The question is which thickness of a film with (10-10) faces gives AlP (wurtzite) an ionisation energy of 5.825 eV, to within 0.004 eV. I answered it with LDA calculations in Quantum ESPRESSO. Runs are only available at 6.6, 10, 13.3 and 16.6 Å.

Starting at 6.6 Å: 5.905 eV.

The value from the first run, at the edge of the available settings, is too high. That leaves one direction only, and 13.3 Å gives 5.824 eV. This is within the tolerance, and the search is done.